The goal is a change in volume per atom of -4.46 % for Cd2SeS (P4/mmm), within 0.30 %. We vary the pressure and calculate each setting with PBE+D3 in VASP. We can run the calculations only at 2, 4, 6 and 8 GPa.

The first run, at 6 GPa, gives -6.60 %. The value is too low. With only one run we cannot tell the direction, so a second run at 8 GPa follows and gives -8.35 %. From the last two runs, a linear estimate gives about 3.6 GPa. The nearest setting we can use is 4 GPa, and it gives -4.67 %. With this result inside the tolerance, the search is complete.